Target: a density of 8.080 g/cm³ ± 0.400 g/cm³, among 12 crystals that contain ruthenium. Each density is calculated individually with r2SCAN in the unnamed code. For all candidates, the mean atomic mass is known in advance:

```
candidate      structure  mean atomic mass (u)
Cu2AgRu             P3m1                    84
TiTaAlRu            P4mm                    89
TaNbRu2           P4/mmm                   119
IrRu              P4/mmm                   147
RuSe2               Pa-3                    86
Sr2RuSnO6           I4/m                    49
Ta2AlRuPb4O12     I4/mmm                    76
Sc3Ru2            P6_3/m                    67
Ru2Ge3            I4/mmm                    84
AgRhRu2             P3m1                   103
In2Ru               Fddd                   110
Ir3Ru3W2           P-6m2                   156
```

For crystals that contain ruthenium, earlier results link a higher mean atomic mass to a higher density in most cases. This trend guides which candidate is tried next.

Starting with Sr2RuSnO6, we obtain a density of 6.375 g/cm³. The value falls short. Sc3Ru2, with a higher mean atomic mass of 67 u, is tried next and gives 5.682 g/cm³. The result for Sc3Ru2 moved away from the target, against the rule of thumb, so the mean atomic mass is not all that counts. Since the value is too low, we choose RuSe2, whose mean atomic mass is higher at 86 u. The result is 8.083 g/cm³. This crystal matches the target of 8.080 g/cm³, and the search ends after three runs.